Question: at which biaxial strain in the (0001) plane does the strain normal to the plane of MgZnO2 (R3m) reach -1.3 %, within 0.1 %? Calculations with rigid-ion Morse in LAMMPS are used to answer it. Runs are available only at -1.6, -0.8, +0.8 and +1.6 %.

First, at -0.8 %: 0.7 %. So far the value is too high, and a crystal that is stretched in a plane usually gets thinner across it. On that basis +0.8 % is next. Outcome: -0.7 %. Drawing a straight line through the last two results puts the target near +1.49 %. At +1.6 %, the nearest setting available, the result is -1.4 %. This lies within tolerance of the target of -1.3 %, and the search ends after three runs.